## Finding the biaxial strain in the (001) plane at which In2AsP (Cm) has a given mean nearest-neighbour distance

Find the biaxial strain in the (001) plane for which the mean nearest-neighbour distance of In2AsP (Cm) equals 2.6038 Å, within 0.0005 Å. The calculations use CHGNet 0.3.0 and run in the chgnet package. The allowed settings are -0.8, 0, +0.8 and +1.6 %. We cannot run a calculation at any other setting.

Start with 0 %. The calculation returns 2.6001 Å. We have a value that is too low. It is known that stretching a crystal usually moves its atoms apart. This points to +1.6 % as the next setting. That run gives 2.6061 Å.

A straight line through the last two runs reaches the target at about +0.99 %. The nearest setting available is +0.8 %. It gives 2.6036 Å. The target of 2.6038 Å is reached within the tolerance. The search ends after three runs.